To find which of 13 crystals of four elements has a minimum direct gap of 6.140 eV within 0.200 eV, calculations with PBE0@PBE in GPAW 26.7.0 were carried out candidate by candidate. Before the present calculations, all structures had been relaxed using r2SCAN.

The following table gives the known mean atomic mass of every candidate.

```
candidate,structure,mean atomic mass (u)
Ca6Bi3Br2Cl,P31m,88.6
ZnCd2HgS4,P3m1,77.4
ZnAlGaO4,Imma,32.3
Ca2TaBiO6,Fm-3m,56.6
BaCaZr2O6,Fm-3m,45.6
Sr2ZrSnO6,Fm-3m,48.1
SrAl2B2O7,R32,22.9
AlGaInN3,P2_1,42.3
Zn2Cd4Te5Se,Pmm2,108.1
K2CaSiO4,I-42m,26.3
Sr2HfPbO6,Fm-3m,65.7
KLaHf2O6,P4/mmm,63.1
Tl2AgBiCl6,Fm-3m,93.8
```

Earlier results for crystals of four elements show that those with a higher mean atomic mass mostly have a smaller minimum direct gap. This relation was used to guide the choice of candidates.

1. The search was begun with Sr2HfPbO6, for which 5.012 eV was obtained.
2. As the value fell short of the target, BaCaZr2O6, whose mean atomic mass is lower at 45.6 u, was calculated next and gave 5.843 eV.
3. The two most recent results, joined by a straight line, point to a mean atomic mass of roughly 38.4 u. AlGaInN3, with 42.3 u, is the nearest remaining candidate, and its calculation gave 3.504 eV.
4. The result for AlGaInN3 moved away from the target, contrary to the rule of thumb, so the mean atomic mass does not alone determine the outcome. The search was continued. A crystal with a lower mean atomic mass was needed after this low value, and SrAl2B2O7, at 22.9 u, was calculated, giving 7.238 eV.
5. A straight line through the last two results places the target at a mean atomic mass of about 28.6 u. Of the remaining candidates, K2CaSiO4 comes nearest (26.3 u), and it gave 6.272 eV.

This crystal is thus the one that was looked for, and no further candidates were calculated.